At which share of Bi replaced by Sb does the volume per atom of YBi2BrO4 (P4/mmm) reach 15.87 Å³, within 0.06 Å³? Calculations with PBEsol in the unnamed plane-wave code are used to answer this question. Calculations are available only at the following settings: 0, 25, 50, 75 and 100 %.

Starting at 25 % gives a value of 16.69 Å³.

Because the value is above the target and its trend is not yet known, the next run is placed at 75 %. It gives 16.14 Å³.

A linear estimate from the two most recent results points to roughly 100 %. The closest setting that can be used is 100 %, and it yields 15.86 Å³.

The result falls within the tolerance, which concludes the search.

For reference, all of the runs discussed so far are collected in the following table, in the sequence in which they were made.

\begin{tabular}{lr}
\hline
share replaced (\%) & volume per atom (Å³) \\
\hline
25 & 16.69 \\
75 & 16.14 \\
100 & 15.86 \\
\hline
\end{tabular}